To find an estimated Vickers hardness of 5.18 GPa, within 0.20 GPa, among 13 crystals that contain aluminium, we calculate the estimated Vickers hardness of single candidates in turn, with PET-MAD-S 1.6 in UPET.

Below is the formation energy of each candidate, taken from earlier calculations.

```
candidate       structure  formation energy (eV/atom)
Al2InBAs4            P3m1                     -0.2029
Al5As4P              Imm2                     -0.6361
AlGa2P2N               Cm                     -0.5552
AlGa2Sb2As           Imm2                     -0.3128
Al3GaInSb5            R3m                     -0.2417
Al2GaAsN2           I-4m2                     -0.6835
AlGa5As3P3             Pm                     -0.5039
Al2In4As3N3            Cm                     -0.3754
Al5Sb2As3              Cm                     -0.4462
Al4As3P              Pmm2                     -0.6424
Al3In2As2P3           R3m                     -0.5414
Al2Ga4In2As5N3         Pm                     -0.3088
Al5In3P8             P3m1                     -0.5672
```

Among crystals that contain aluminium, a higher formation energy has mostly gone together with a lower estimated Vickers hardness in earlier results, and this guides our choice. The first candidate is AlGa5As3P3, and its estimated Vickers hardness comes out as 6.65 GPa. The result is above the target. We therefore try AlGa2Sb2As, with a higher formation energy of -0.3128 eV/atom, and obtain 5.03 GPa. This is the crystal we were looking for, and the search ends here after two runs.